**Screening of crystals of space group Cm by effective electron mass**

The aim is to identify which of 12 crystals of space group Cm has an effective electron mass of 2.290 mₑ within 0.020 mₑ. Candidates are calculated one after another with PBEsol in CP2K. The crystal structures used here had been relaxed beforehand with PBE.

The minimum direct gap of each candidate, known from earlier calculations, is listed below.

```
candidate    minimum direct gap (eV)
Zn2HgPbTe4                     1.116
Al4SbAs3                       0.911
SiGeO4                         4.241
ZnSiO3                         0.741
Sc2SiGeO7                      4.419
RbNaAu6S4                      1.115
SrZr2PbO6                      3.692
Al3In3As2P4                    1.072
ZnGeSn2O4                      1.734
CsRbAu6S4                      1.468
MgZn2HgTe4                     0.373
Si13Ge3                        0.857
```

The choice of candidates is guided by earlier results for crystals of space group Cm, in which a larger minimum direct gap mostly goes with a larger effective electron mass.

1. For ZnSiO3, the first candidate, the calculated effective electron mass is 0.325 mₑ.
2. A larger minimum direct gap is sought in the next candidate because the last result lies below the target. This leads to Sc2SiGeO7, with 4.419 eV, which gives 2.281 mₑ.

This is within the tolerance around the target of 2.290 mₑ, so this crystal is the one sought. The search is ended after two runs.